### Selecting films that contain gallium by band gap

Target: a band gap of 1.269 eV (within 0.090 eV) among 9 films that contain gallium. Candidates are calculated one at a time with PBE using VASP. For each candidate, the mean nearest-neighbour distance is known from earlier calculations:

\begin{tabular}{lrrr}
\hline
candidate & crystal structure & film & mean nearest-neighbour distance (Å) \\
\hline
Al2GaAs2N(100) & Imm2 & 3.8 Å & 2.036 \\
Ga5Sb4As(100) & Imm2 & 4.3 Å & 2.569 \\
ScGaO3(11-20) & R3c & 5.2 Å & 1.948 \\
GaNi3(111) & Cu3Au type & 4.1 Å & 2.457 \\
YGa2(11-20) & P6/mmm & 8.5 Å & 2.718 \\
Na2GaFe2As(100) & – & 8 Å, Ga at the surface & 2.538 \\
Ga3InAs4(010) & Cm & 6.2 Å & 2.496 \\
AlGa2InAs4(11-20) & R3m & 10.3 Å & 2.496 \\
Ga4SbAsP2(11-20) & – & 8 Å, As at the surface & 2.416 \\
\hline
\end{tabular}

Within films that contain gallium, earlier data link a larger mean nearest-neighbour distance with a smaller band gap in most cases. This guides the choice, and the rule is not applied beyond films that contain gallium.

The search begins with Ga3InAs4(010), whose band gap comes out at 0.910 eV. This is too low, so a crystal with a smaller mean nearest-neighbour distance is next: GaNi3(111), with 2.457 Å. It gives 0.000 eV. GaNi3(111) goes against the expected trend and lands further from the target. The mean nearest-neighbour distance alone does not decide, and the search goes on. The next candidate, Al2GaAs2N(100), has a smaller mean nearest-neighbour distance of 2.036 Å and gives 2.143 eV. This is too high, so a crystal with a larger mean nearest-neighbour distance is next: Ga4SbAsP2(11-20), with 2.416 Å. It gives 1.241 eV. The search stops here, since this crystal meets the target. Total: four runs.